## Finding the biaxial strain in the (0001) plane that gives ScAuGe (P6_3mc) a chosen strain normal to the plane

The task: find the biaxial strain in the (0001) plane at which the strain normal to the plane of ScAuGe (P6_3mc) comes to 0.4 %, within 0.1 %. The runs use PBEsol in the unnamed code. The choice of settings is fixed. Calculations can be done at -1, -0.5, +0.5 and +1 %, and at no other values.

Run one is at −1 %. It yields 0.8 %.

Here the result is too high. It is known that a crystal that is stretched in a plane usually gets thinner across it. Following this, we try −0.5 %. It yields 0.4 %.

That is close enough to 0.4 %. The search stops after two runs.